I ran PBEsol in VASP to find the share of Sb replaced by P at which AlSb (zinc blende) reaches a heat capacity at 300 K of 21.4 J/(K·mol of atoms). The tolerance was 0.1 J/(K·mol of atoms). At the moment the only settings I can compute are 0, 25, 50, 75 and 100 %.

At 25 %, the first result is 22.4 J/(K·mol of atoms). That is too high. One run doesn't show which way to go, so I made a second one at 0 %. It gives 22.8 J/(K·mol of atoms).

That step went the wrong way. So I tried 50 %, on the other side. It gives 21.9 J/(K·mol of atoms). From the last two runs, a linear estimate gives about 78 %. The closest available choice is 75 %. The result there is 21.4 J/(K·mol of atoms). That result meets the target within the tolerance. No further runs are needed.